Tuning the uniaxial stress of YSc2N3 (P-3m1) by strain along [1-100] under uniaxial stress

Here we look for the strain along [1-100] under uniaxial stress at which the uniaxial stress of YSc2N3 (P-3m1) equals −2.66 GPa, within 0.50 GPa, based on PBE calculations in VASP. Runs are available only at the following settings: -1.6, -0.8, +0.8 and +1.6 %.

The first run, at −1.6 %, gives −5.29 GPa. Going to +0.8 % is the natural next step, because the value is too low and more stretching needs more tensile stress. The run at +0.8 % gives 2.55 GPa. A linear estimate based on the last two runs suggests −0.79 %. Since −0.8 % is the nearest setting available, that is where the next run goes. It gives −2.60 GPa. The result lies within the tolerance, and the search is finished.